# Among crystals that contain barium, one with the right mean nearest-neighbour distance

The goal is a crystal with a mean nearest-neighbour distance of 2.3263 Å, within 0.0300 Å, from a pool of 12 crystals that contain barium. Calculations with SevenNet-0, run in SevenNet 0.13.0, check the candidates one by one. The mean atomic masses of all candidates are known from the start:

```
candidate     structure  mean atomic mass (u)
Ba3NbSn2O9        P-3m1                  59.1
BaSrRu2O6          Amm2                  52.3
Ba3ZrTi2O9       P4/mmm                  49.5
BaNaTi2O6        P4/mmm                  35.2
Ba2MgS3             P-6                  65.9
Ba2ZrPbO6          I4/m                  66.9
Ba2TaRuO6        P4/mmm                  65.3
BaCd2P2           P-3m1                  84.8
BaSrNb6O12          R3m                  48.7
Ba6SiGeI4          Fdd2                 119.4
BaSrDySbO6        F-43m                  60.5
Ba6Sr6Pb4SO3       Fmm2                 112.9
```

Among crystals that contain barium, a higher mean atomic mass has mostly gone with a larger mean nearest-neighbour distance in earlier results, and the search uses this to pick candidates.

We begin with Ba6SiGeI4. Its mean nearest-neighbour distance comes out as 3.3965 Å. That is too high, so the next candidate should have a lower mean atomic mass: BaSrRu2O6, at 52.3 u. It gives 2.1421 Å. If the last two results are joined by a straight line, the target falls at a mean atomic mass of roughly 62.2 u. Of the remaining crystals, BaSrDySbO6 (60.5 u) is nearest, and it yields 2.2250 Å. A straight line through the last two results puts the target at a mean atomic mass of about 70.5 u. Of the crystals left, Ba2ZrPbO6 comes nearest, at 66.9 u, and gives 2.2748 Å. That is too low, so the next candidate should have a higher mean atomic mass: BaCd2P2, at 84.8 u. It gives 2.8074 Å. Across five runs, the results and the guiding rule narrowed the likely mean atomic mass of the wanted crystal to between 66.9 u and 84.8 u. Yet the list of untried candidates holds none in that range. The search therefore closes with Ba2ZrPbO6 as the closest result, at 2.2748 Å.